The aim was to identify the share of Sn replaced by Si at which SnO2 (rutile) has a lattice parameter c of 3.06 Å, within 0.03 Å. To this end, PBEsol calculations were carried out with VASP. The search is limited to the values 0, 25, 50, 75 and 100 %, at which calculations can be performed.

A first run at 100 % gave 2.68 Å. The first run was performed at an end of the range of settings and fell short of the target. The remaining candidates therefore lay on one side only, and the calculation was repeated with 50 %, giving 2.96 Å. A linear estimate from the previous two runs suggests 32 %. Accordingly, 25 % was chosen as the nearest available setting, yielding 3.08 Å. The target of 3.06 Å is thus met within the tolerance, and the search was concluded after three runs.